Search for the biaxial strain in the (0001) plane that gives Al3AsP2 (P3m1) the wanted volume per atom

At which biaxial strain in the (0001) plane does the volume per atom of Al3AsP2 (P3m1) reach 21.258 Å³, within 0.040 Å³? This was determined with revPBE+D3(BJ) calculations in CP2K 2026.2. At 0, +0.8, +1.6 and +2.4 %, and at no other setting, runs could be performed.

The first run, at 0 %, gives 20.512 Å³. Because stretching a crystal usually gives it more volume, a result that is too low points to +1.6 % as the next setting. That run gives 21.003 Å³. A linear estimate from the last two points puts the target near +2.43 %, so the next run is at +2.4 %, the closest available setting. It yields 21.252 Å³. With this value inside the tolerance, the search is complete.